The task: among 11 crystals of three elements, find one with a minimum direct gap of 5.60 eV, give or take 0.10 eV. Each candidate is calculated separately with r2SCAN+D4, using VASP 6.6.1. A relaxation with LDA provided the crystal structures for these calculations. To guide the choice, we use the mean atomic mass, which is known for all candidates:

| candidate | structure | mean atomic mass (u) |
|---|---|---|
| InAlN2 | Cm | 42.5 |
| Cu3AgO2 | Cmce | 55.1 |
| GaAlN2 | P3m1 | 31.2 |
| Ag2ICl | R-3m | 94.5 |
| MgZnO2 | P3m1 | 30.4 |
| GaInS3 | Cm | 56.1 |
| Na2ICl | R-3m | 52.1 |
| Li2ICl | R-3m | 44.1 |
| MgZnO2 | R-3m | 30.4 |
| AlBN2 | P3m1 | 16.5 |
| InAlN2 | P3m1 | 42.5 |

To choose the next candidate, we use a trend from earlier results for crystals of three elements: where the mean atomic mass is higher, the minimum direct gap is mostly smaller.

First up is Li2ICl, with a result of 4.10 eV. This is too low, so a crystal with a lower mean atomic mass is chosen next: MgZnO2 (P3m1), with a mean atomic mass of 30.4 u. It gives 2.39 eV. This time the rule of thumb failed: MgZnO2 (P3m1) took us further from the target. The mean atomic mass alone does not decide the outcome. Being below the target, the result points to a lower mean atomic mass. For AlBN2 (mean atomic mass 16.5 u), the calculation gave 5.58 eV. That matches the target of 5.60 eV, so the search ends with this crystal.